Selecting from crystals of space group R-3m by volume per atom

This search aims to identify, among 14 crystals of space group R-3m, one whose volume per atom equals 63.0 Å³ within 2.0 Å³. The volume per atom of each candidate is computed individually with PBE in VASP. The candidates are listed below together with their mean atomic mass, which is known in advance.

```
candidate  mean atomic mass (u)
YHf2O2                    95.58
Mg3CdSe4                  62.65
HfB2                      66.70
Bi2Te2O                  137.83
AlP2                      29.64
Ba                       137.33
Rb                        85.47
Ag2As                     96.89
Sn3H2                     71.63
Cd2Sn                    114.51
Mg3ZrN3                   29.45
H3C2                       5.41
Ga2P3                     46.47
B2Bi3                    129.71
```

The choice of the next candidate is guided by earlier results for crystals of space group R-3m, in which a higher mean atomic mass is mostly accompanied by a larger volume per atom.

Beginning with Mg3CdSe4, the calculation yields a volume per atom of 21.6 Å³. To bring the result up, a candidate with a higher mean atomic mass is needed. The next calculation is for Ba, with a mean atomic mass of 137.33 u, and gives 63.3 Å³. This satisfies the tolerance, so the crystal is the one sought. The search required two runs in total.